For SnC (P6_3mc), we vary the strain along [1-100] under uniaxial stress until the density matches 6.942 g/cm³ within 0.005 g/cm³. All runs use PBEsol in GPAW. The available settings are limited to -2.4, -1.6, -0.8 and 0 %.

At −0.8 %, the first calculation yields 6.877 g/cm³.

The current value is too low. Since stretching a crystal usually lowers its density, the next run uses −1.6 % and gives 6.908 g/cm³.

The last two runs define a straight line that meets the target at about −2.48 %. We therefore calculate at −2.4 %, the nearest option, which gives 6.939 g/cm³.

The search therefore ends after three runs, since the result falls within the tolerance.